I look among 13 silver-doped crystals for one with a change in volume per atom of 3.80 %, to within 0.09 %. Each candidate is calculated in turn with PET-OMat-S in UPET. I collect the distance to the site's neighbours of each candidate from earlier calculations in the table below.

```
candidate,crystal structure,defect,mean distance to neighbours (Å)
CaCdAu2,Heusler,"Ag-doped, cell of 32 atoms",3.0810
MgSe,zinc blende,"Ag-doped, cell of 54 atoms",2.6714
BaPtSi3,I4mm,"Ag-doped, cell of 25 atoms",2.6345
MgS,P6_3mc,"Ag-doped, cell of 32 atoms",2.5552
Hg4TeSe3,P3m1,"Ag-doped, cell of 32 atoms",2.7156
LiPt7,Fm-3m,"Ag-doped, cell of 32 atoms",2.7992
ZnO,zinc blende,"Ag-doped, cell of 32 atoms",2.2687
LiRh2As,Heusler,"Ag-doped, cell of 32 atoms",2.6334
ZnWO4,P2/c,"Ag-doped, cell of 24 atoms",2.2643
TaC,rock salt,"Ag-doped, cell of 54 atoms",2.3437
BaSi2,Pnma,"Ag-doped, cell of 24 atoms",2.6619
HgS,zinc blende,"Ag-doped, cell of 54 atoms",2.5374
InPt5P,P4/mmm,"Ag-doped, cell of 28 atoms",2.8740
```

I go by a trend from earlier results for silver-doped crystals: the ones with a larger distance to the site's neighbours mostly have a smaller change in volume per atom.

Run 1 is Ag-doped LiRh2As, giving 1.59 %. Since the value is too low, I pick Ag-doped ZnWO4, whose distance to the site's neighbours is smaller at 2.2643 Å. Result: 3.79 %. This is the crystal sought. Search finished after two runs.